This section finds the biaxial strain in the (11-20) plane that gives MnMoN2 (P-6m2) a volume per atom of 9.58 Å³, within 0.02 Å³. All runs used SevenNet-l3i5 as implemented in SevenNet. Only -1, 0, +1 and +2 % are available as settings for the runs.

At 0 %, the result is 9.48 Å³. It is known that stretching a crystal usually gives it more volume. The result so far was too low, so the next setting was +2 %. This gave 9.72 Å³.

From a straight line through the last two results, the target lies at about +0.8 %. At +1 %, the closest setting, the value is 9.59 Å³. The search stops here, since the result matches 9.58 Å³ within the tolerance.